The aim is to find the biaxial strain in the (001) plane that brings the volume per atom of MgCd2HgSe4 (I-42m) to 27.56 Å³ with a tolerance of 0.04 Å³. Calculations are carried out at the PBEsol level in GPAW 26.7.0. The settings considered here are limited to -2.4, -1.2, 0, +1.2 and +2.4 %.

At 0 %, the first run returns 27.76 Å³.

The present value is too high. Because stretching a crystal usually gives it more volume, the appropriate next setting is -1.2 %, and this yields 27.56 Å³. The result agrees with 27.56 Å³ to within the tolerance, so the search ends here, after two runs in total.